This part of the data set asks at which biaxial strain in the (001) plane the mean nearest-neighbour distance of Fe3Ni8Pt (Pmmm) reaches 2.5047 Å, within 0.0020 Å. The answer comes from calculations with MACE-MPA-0 in MACE 0.3.16. Calculations exist at -3, -1.5, 0, +1.5 and +3 %. Settings in between were not run.

At 0 %, the first calculation gives 2.5115 Å.
The value so far is too high. Since stretching a crystal usually moves its atoms apart, the next run uses -1.5 %, which gives 2.5045 Å.
Since this falls within the tolerance, the search is complete.